At which pressure does the density of Ta (bcc) reach 17.363 g/cm³, within 0.020 g/cm³? We answer this with PBEsol calculations in ABINIT. The available settings are 0, 1.5, 3 and 4.5 GPa. No other settings can be run.

The first run, at 0 GPa, gives 17.000 g/cm³. The current value is too low, and pressure raises the density. We therefore try 1.5 GPa and get 17.120 g/cm³. A linear estimate from the last two runs points to about 4.5 GPa. We run the nearest setting, 4.5 GPa, and get 17.354 g/cm³. The result meets the tolerance. We stop here.